The 14 crystals that contain aluminium considered here are calculated one at a time with PBE in the unnamed plane-wave code, until one gives a mean nearest-neighbour distance of 1.7254 Å within 0.0400 Å. Each candidate's mean atomic mass, known beforehand, is given in the table below.

\begin{tabular}{lrr}
\hline
candidate & structure & mean atomic mass (u) \\
\hline
AlNiCu & Cm & 49.7 \\
ScAl3Ga2N6 & P3m1 & 29.1 \\
Al2In2AsP3 & Cmm2 & 56.4 \\
LaTiAl2O6 & R32 & 33.7 \\
Zr3TiAl3Ga & Pm & 59.0 \\
Ti4Al3Ga & Pmmm & 42.8 \\
Al3Cu4AgPt2 & Cm & 83.3 \\
LaAl3Pt & I4mm & 83.0 \\
AlGa2PN2 & P3m1 & 37.6 \\
AlAs & zinc blende & 51.0 \\
Al2BN3 & P3m1 & 17.8 \\
Mn4Al4CoNi3Si4 & P-43m & 42.2 \\
Sr3AlN3 & P6\_3/m & 47.4 \\
TiNbAl2Co4 & R-3m & 53.8 \\
\hline
\end{tabular}

For crystals that contain aluminium, earlier calculations indicate that the mean nearest-neighbour distance is mostly larger where the mean atomic mass is higher. The selection of candidates follows this trend.

The first calculation, for Ti4Al3Ga, yields 2.8167 Å. The value lies above the target, so Al2BN3, whose mean atomic mass of 17.8 u is lower, is calculated next, giving 1.7304 Å. That result is within the tolerance, and this crystal is therefore the one sought.